Finding the biaxial strain in the (0001) plane that gives SiC (R3m) the wanted volume per atom

We want the biaxial strain in the (0001) plane at which SiC (R3m) has a volume per atom of 10.079 Å³, within 0.060 Å³. The calculations for this are done with PBEsol in VASP 6.6.1. Only the settings -3, -1.5, 0, +1.5 and +3 % can be used for the runs, so we have to pick from this list.

Our first run is at 0 %. It gives 10.352 Å³. So far the value is too high. Here some physics helps: stretching a crystal usually gives it more volume. Following that, we try -1.5 % and get 10.077 Å³. Good, that lies within the tolerance of the target value. The search ends here. Between the runs, the value should pass 10.079 Å³ at about -1.49 %, if we interpolate.